## Selecting from crystals that contain indium by band gap

Using VASP with PBE, we screen 9 crystals that contain indium one by one for a band gap of 0.70 eV within 0.03 eV. All crystal structures had been relaxed with r2SCAN prior to these calculations.

For guidance, the mean atomic mass of each candidate is listed:

\begin{tabular}{lrr}
\hline
candidate & structure & mean atomic mass (u) \\
\hline
AlGa2In3N6 & Cm & 49.58 \\
AlIn2As3 & I-4m2 & 80.23 \\
YSc2Ga2InN6 & Cm & 43.09 \\
In2Sn3O6 & I4/mmm & 61.98 \\
GaInS2 & I222 & 62.17 \\
ZnIn2Se4 & spinel & 87.27 \\
AlIn5As5N & Pm & 82.47 \\
ScInBiN3 & I4mm & 68.46 \\
In4As2PN & I-4 & 81.76 \\
\hline
\end{tabular}

Earlier results for crystals that contain indium show that a higher mean atomic mass mostly goes with a smaller band gap, which guides the choice.

1. First, ScInBiN3 is calculated: 0.00 eV.
2. Too low. A lower mean atomic mass is needed, so YSc2Ga2InN6 (mean atomic mass 43.09 u) is calculated, giving 1.36 eV.
3. The result exceeds the target. Next is GaInS2, with a higher mean atomic mass of 62.17 u, which yields 0.21 eV.
4. Linear estimation suggests a mean atomic mass of about 54.04 u. Among those left, AlGa2In3N6 (49.58 u) is closest, with a result of 0.72 eV.

This crystal meets the target of 0.70 eV, ending the search after four runs.